Calculations with PET-OMat-S in UPET search 12 crystals of space group P-3m1 that contain nickel for an elastic constant C11 of 362.8 GPa, within 10.0 GPa. One candidate is calculated at a time. The following table shows the volume per atom for each candidate, taken from earlier calculations.

| candidate | volume per atom (Å³) |
|---|---|
| FeNi2Ir | 12.301 |
| FeNi2Pt | 12.537 |
| KEuNi2As2 | 22.242 |
| NiIr2Si6 | 14.902 |
| Ni7RuSi4 | 11.227 |
| ZnNiSb2 | 20.228 |
| CrNiP2 | 12.552 |
| Al6Co2NiIr3 | 12.884 |
| MgNi2O3 | 9.470 |
| NiAg | 14.361 |
| CoNi2 | 10.777 |
| NiRh2Ge3 | 14.255 |

Earlier results for crystals of space group P-3m1 that contain nickel suggest a rule. A larger volume per atom mostly comes with a lower elastic constant C11. Candidates were chosen with this in mind. First, KEuNi2As2 is tried. It gives an elastic constant C11 of 107.8 GPa. The result is too low. The next crystal, FeNi2Ir, has a smaller volume per atom of 12.301 Å³. It yields 355.0 GPa. This crystal is the one sought. The search needed two runs in total.